Finding the strain along [111] under uniaxial stress that gives Cu (fcc) a target volume per atom

At which strain along [111] under uniaxial stress does the volume per atom of Cu (fcc) come to 11.72 Å³, within 0.01 Å³? We answer this with PW91 calculations in SIESTA 5.4.2. Runs are available at 0, +1, +2 and +3 % and at no other setting.

A first calculation at +2 % gives 11.87 Å³. With the value too high, the study turns to the side that the physics favours, because stretching a crystal usually gives it more volume. It runs 0 % and obtains 11.72 Å³. This is within the tolerance, so the search ends.